## Screening of crystals of space group R3m by formation energy

This section looks for a formation energy of -0.51 eV/atom, to within 0.10 eV/atom, among 13 crystals of space group R3m. The formation energy of each candidate is computed separately with rSCAN in VASP. Values of the mean nearest-neighbour distance for all candidates were available from earlier calculations and are collected below.

| candidate | mean nearest-neighbour distance (Å) |
|---|---|
| AlSbAsN | 2.17 |
| AlBSbAs | 2.33 |
| BaSrZr2O6 | 2.23 |
| Tl3AsS3 | 2.59 |
| HfTiPb2O6 | 2.05 |
| BaTiO3 | 2.06 |
| AlBiO3 | 2.06 |
| Al3In2As3P2 | 2.46 |
| Ti2SiN | 2.22 |
| Al2GaInSb4 | 2.69 |
| Tl3AsSe3 | 2.73 |
| Al2GaInP4 | 2.38 |
| Tl3AsO3 | 2.13 |

Since earlier results for crystals of space group R3m mostly pair a larger mean nearest-neighbour distance with a higher formation energy, the candidates are chosen accordingly.

1. For the first candidate, Ti2SiN, the formation energy comes out as -1.32 eV/atom.
2. This lies below the target. With its larger mean nearest-neighbour distance of 2.38 Å, Al2GaInP4 is calculated next and gives -0.58 eV/atom.

This crystal meets the target of -0.51 eV/atom within the tolerance, and the search stops.